At which biaxial strain in the (0001) plane does the density of YCu5 (P6/mmm) come to 7.83 g/cm³, within a tolerance of 0.01 g/cm³? This is established through calculations with r2SCAN using VASP. For this purpose, computations are limited to the values -1.5, -1, -0.5 and 0 %.

The search begins at 0 %, where the result is 7.71 g/cm³.
The result so far is too low. The relation that stretching a crystal usually lowers its density determines the side on which the search continues, and the calculation at -0.5 % yields 7.76 g/cm³.
A linear estimate based on the last two results places the target near -1.20 %. The run is therefore made at -1 %, the closest available setting, and yields 7.80 g/cm³.
A straight line through the last two runs reaches the target at about -1.38 %. The nearest available setting is -1.5 %, which gives 7.85 g/cm³.
The target of 7.83 g/cm³ is bracketed by the results for -1.5 % and -1 %, which are neighbours among the available settings, and neither is within the tolerance. The setting -1.5 % comes nearest, with 7.85 g/cm³, and a straight-line interpolation suggests that the target corresponds to about -1.30 %.

The complete set of runs is given in the table below, in chronological order.

```
strain (%),density (g/cm³)
0,7.71
-0.5,7.76
-1,7.80
-1.5,7.85
```